**Search over biaxial strain in the (0001) plane for a chosen mean nearest-neighbour distance of Ni3Ir3Si2Ge (P-6)**

At which biaxial strain in the (0001) plane does the mean nearest-neighbour distance of Ni3Ir3Si2Ge (P-6) reach 2.3270 Å, within 0.0020 Å? I answer this with PBE calculations in CP2K 2026.2. In this workflow I am limited to the settings -2.25, -1.5, -0.75 and 0 %.

Starting at 0 %, I get 2.3517 Å. At this point the result was too high. It is known that stretching a crystal usually moves its atoms apart, so the next run used -0.75 % and gave 2.3391 Å.

A linear estimate from the last two runs puts the target near -1.47 %, so I run at -1.5 %, the closest setting available. It gives 2.3267 Å. That is within the tolerance, so the search stops here.